To find the pressure that gives Co4Si3Ge (R3) a maximum zone-centre phonon frequency without LO shift of 429.52 cm⁻¹ within 0.70 cm⁻¹, I ran PET-OMAD-S calculations in UPET. The available settings for runs are 0, 1.5, 3 and 4.5 GPa, and no others.

Starting at 0 GPa gives 420.83 cm⁻¹. With the first run at the limit of the range giving a value that was too low, every remaining setting lies on one side of it. Next in line was 1.5 GPa, which gave 425.33 cm⁻¹. Drawing a straight line through the last two results puts the target near 2.9 GPa. I ran the nearest setting, 3 GPa, and got 429.81 cm⁻¹. That is close enough to 429.52 cm⁻¹, so no further runs are needed.

The runs above, in the order they were done:

| pressure (GPa) | max. phonon at Γ, no LO shift (cm⁻¹) |
|---|---|
| 0 | 420.83 |
| 1.5 | 425.33 |
| 3 | 429.81 |